Which of 9 crystals that contain lead reaches a band gap of 2.400 eV, within 0.200 eV? We compute candidates one by one using HSE06 in VASP 6.6.1. We take structures that were relaxed beforehand with r2SCAN, not with the method of these calculations. The mean atomic mass is already known for every candidate:

| candidate | structure | mean atomic mass (u) |
|---|---|---|
| TaAlPb2O6 | P4/mmm | 71.83 |
| ZrTiSnPb3O9 | Cm | 68.23 |
| Ge7Sn3Pb2 | Cm | 106.58 |
| TaPb2BiO6 | Amm2 | 90.03 |
| Zn2SnPbSb2As2 | Fmm2 | 106.25 |
| Rb2PbSeSO6 | R-3m | 53.20 |
| Pb2SeS | P4/nmm | 131.36 |
| BaZr2PbO6 | Pmm2 | 62.30 |
| Ta2Pb3O8 | C2 | 85.50 |

Earlier results for crystals that contain lead show that those with a higher mean atomic mass mostly have a smaller band gap. This guides the choice of candidates.

Starting candidate ZrTiSnPb3O9. Result: 3.684 eV. That is too high, so we move to a crystal with a higher mean atomic mass: Ta2Pb3O8, at 85.50 u. It gives 4.179 eV. Ta2Pb3O8 breaks the expected trend and moves the value away from the target. We note that the mean atomic mass is not everything and continue. We need a lower value and turn to Zn2SnPbSb2As2, with a higher mean atomic mass of 106.25 u. It returns 0.000 eV. From the last two results, a straight line places the target at a mean atomic mass of about 94.33 u. TaPb2BiO6, with 90.03 u, lies closest and yields 2.538 eV. We stop at TaPb2BiO6, whose value of 2.538 eV meets the target. The search takes four runs.